Which of 10 crystals that contain gallium has a volume per atom of 12.568 Å³, within 0.600 Å³? The volume per atom is calculated with PBE in VASP, one candidate at a time.

For each candidate, the mean atomic mass is already available:

| candidate | structure | mean atomic mass (u) |
|---|---|---|
| Ga3AsN2 | I-4m2 | 52 |
| LaNdCrGa6 | F-43m | 84 |
| GaIn3O6 | R-3 | 51 |
| NdAl2GaCo2 | Cmcm | 64 |
| La2MnGa2Co | P4/nmm | 89 |
| GaInSbP | I-4m2 | 84 |
| GaCoW2 | Heusler | 124 |
| GaInSb2 | Pmc2_1 | 107 |
| Ga2PN | Pmc2_1 | 46 |
| Ti2AlGa3O9 | P-3m1 | 32 |

Earlier results for crystals that contain gallium show that those with a higher mean atomic mass mostly have a larger volume per atom. This guides the choice among the candidates.

The search starts with Ga3AsN2, which gives 15.151 Å³. Since the value lies above the target, Ga2PN is chosen next for its lower mean atomic mass of 46 u. It yields 15.887 Å³. This goes against the rule of thumb: the value for Ga2PN lies further from the target. Other factors besides the mean atomic mass play a part. Since the value lies above the target, Ti2AlGa3O9 is chosen next for its lower mean atomic mass of 32 u. It yields 12.272 Å³. The result lies within the tolerance, so this crystal is the one sought. The search took three runs.